At which biaxial strain in the (0001) plane does the band gap of BN (wurtzite) come to 5.34 eV, within 0.01 eV? Calculations with PBE in FLEUR answer this. Only the settings 0, +1, +2 and +3 % can be used for the calculations.

At +3 %, the first calculation gives 5.39 eV.
The starting setting sat at the edge of what is available, and the value it produced is too high. That leaves only settings on one side. Running +2 % next gives 5.34 eV.
With this result inside the tolerance, the search for 5.34 eV is complete after two runs.